# The maximum zone-centre phonon frequency without LO shift of crystals of four elements: a targeted search

Among 13 crystals of four elements, we seek one whose maximum zone-centre phonon frequency without LO shift equals 310.72 cm⁻¹ within 30.00 cm⁻¹. The maximum zone-centre phonon frequency without LO shift is computed with r2SCAN in the unnamed code, for a single candidate per run. The following table gives, for each candidate, the volume per atom as found in earlier calculations.

| candidate | structure | volume per atom (Å³) |
|---|---|---|
| MgZnHgTe3 | P3m1 | 32.6 |
| InBPN | P3m1 | 13.9 |
| Al6SbAs3P2 | Cm | 23.0 |
| Zr2TaC2N | P-3m1 | 12.0 |
| LiAgB2O4 | I-4 | 8.5 |
| ZnSnAsP | I2_12_12_1 | 23.9 |
| ScVPb2O6 | Amm2 | 13.7 |
| Zn3HgTe2Se2 | P3m1 | 27.2 |
| MgHfTlAg | F-43m | 20.4 |
| Sr3MgNb2O9 | P-3m1 | 12.8 |
| Ba2AlSbO6 | P4/mmm | 12.9 |
| AlGaIn2Sb4 | P3m1 | 32.2 |
| MgTi2GeO6 | R3 | 11.0 |

To guide the choice, we rely on a trend seen in earlier results for crystals of four elements: where the volume per atom is larger, the maximum zone-centre phonon frequency without LO shift is mostly lower.

We start with Al6SbAs3P2 and obtain a maximum zone-centre phonon frequency without LO shift of 410.24 cm⁻¹.

The result is above the target. We therefore choose a candidate with a larger volume per atom, namely Zn3HgTe2Se2 (27.2 Å³), and obtain 219.74 cm⁻¹.

Joining the two latest results by a straight line, we expect the target near a volume per atom of 25.2 Å³. We take ZnSnAsP, whose volume per atom of 23.9 Å³ is nearest, and obtain 328.22 cm⁻¹.

This value matches the target of 310.72 cm⁻¹, so the crystal is the one sought, and we stop here.